To find the strain along [100] under uniaxial stress that gives CoNiPt2 (Cm) a density of 15.80 g/cm³ (within 0.01 g/cm³), we ran a series of PET-OMat-S calculations in UPET. For this question, the choice is limited to -1.5, -1, -0.5 and 0 %, since those are the only settings at which runs are possible.

Starting at 0 %, we obtain 15.74 g/cm³. The current value is too low, and stretching a crystal usually lowers its density. This points to −0.5 % as the next setting. The run gives 15.77 g/cm³. A linear estimate from the last two runs puts the target near −1.00 %. We run at −1 %, the closest available setting, and get 15.80 g/cm³. That result is close enough to the target, and the search ends.

For reference, every run is collected in the following table in the order it was carried out.

```json
[
  {"strain (%)": 0, "density (g/cm³)": 15.74},
  {"strain (%)": -0.5, "density (g/cm³)": 15.77},
  {"strain (%)": -1, "density (g/cm³)": 15.80}
]
```